Among 12 crystals that contain nitrogen, we want one whose minimum direct gap is 1.56 eV, within 0.05 eV. The minimum direct gap is calculated for each candidate in turn, with vdW-DF-cx in VASP. Structural relaxation was done separately and earlier, with PBE.

The mean atomic mass of each candidate is already known and is listed below.

| candidate | structure | mean atomic mass (u) |
|---|---|---|
| Al2GaSbN2 | P2_1 | 46 |
| Y2ScGaN4 | R-3m | 44 |
| Y2ScInN4 | R-3m | 49 |
| Y2ScAlN4 | R-3m | 38 |
| GaN | zinc blende | 42 |
| LaY4N5 | R-3m | 56 |
| NbNO | P2_1/c | 41 |
| Al2GaAsN2 | P2_1 | 38 |
| Al2GaPN2 | P2_1 | 30 |
| YAlIn2N4 | I-42m | 50 |
| ScAlIn2N4 | I-42m | 45 |
| AlIn2BN4 | I-42m | 40 |

The choice is guided by earlier results for crystals that contain nitrogen, where a higher mean atomic mass usually came with a smaller minimum direct gap.

For the first candidate, LaY4N5, the minimum direct gap is 0.42 eV.

The result is below target, so a lower mean atomic mass is called for. GaN has 42 u and comes out at 1.54 eV.

This crystal fits the requirement, which wraps up the search after two runs.